## Targeting a prescribed volume per atom of Sr3TiRuO7 (I4mm) via the biaxial strain in the (110) plane

Calculations with SevenNet-l3i5 (SevenNet) are used to find the biaxial strain in the (110) plane that brings the volume per atom of Sr3TiRuO7 (I4mm) to 12.897 Å³, within 0.030 Å³. Calculations are available only at the following settings: -4.5, -3, -1.5 and 0 %.

The search starts at −1.5 %, giving 13.132 Å³.

The result so far is too high. Given that stretching a crystal usually gives it more volume, −4.5 % is chosen next and yields 12.678 Å³.

A straight line through the last two runs reaches the target at about −3.1 %. The nearest available setting, −3 %, gives 12.903 Å³.

This lies within the tolerance, and the search ends.